### Search among films with (11-20) faces that contain chlorine for a target electron affinity

Which of 9 films with (11-20) faces that contain chlorine has an electron affinity of 1.8 eV, within 0.1 eV? The electron affinity is calculated with PBEsol in VASP, one candidate at a time. Earlier calculations provide the band gap for all candidates, as shown here.

```
candidate	crystal structure	film	band gap (eV)
Ba2TlPCl2(11-20)	P-6m2	4.4 Å	0.440
Cd2PCl(11-20)	–	9 Å, P at the surface	0.898
K2BrCl(11-20)	R-3m	6.8 Å	3.898
Tl2BrCl(11-20)	R-3m	6.8 Å	1.742
Li3AgPCl(11-20)	R3m	14.2 Å	1.522
YH2Cl(11-20)	P6/mmm	3.8 Å	2.570
Na4TlBrCl4(11-20)	R-3m	8.1 Å	3.504
CsClO3(11-20)	R3m	12.7 Å	5.238
MgCdAsCl(11-20)	P3m1	6.6 Å	0.622
```

Earlier results for films with (11-20) faces that contain chlorine show that those with a larger band gap mostly have a smaller electron affinity. This trend guides the choice of candidates, and it applies only to films with (11-20) faces that contain chlorine. First candidate: MgCdAsCl(11-20), giving 4.4 eV. Above target, so a larger band gap is needed. K2BrCl(11-20), at 3.898 eV, gives 1.6 eV. A straight line through the last two results puts the target at a band gap of about 3.664 eV. Na4TlBrCl4(11-20) comes nearest among those left (3.504 eV) and gives 2.3 eV. No untried candidate has a band gap between 3.504 eV and 3.898 eV, the interval indicated by the search rule and the results obtained. The search stopped after three runs. Closest value: 1.6 eV, for K2BrCl(11-20).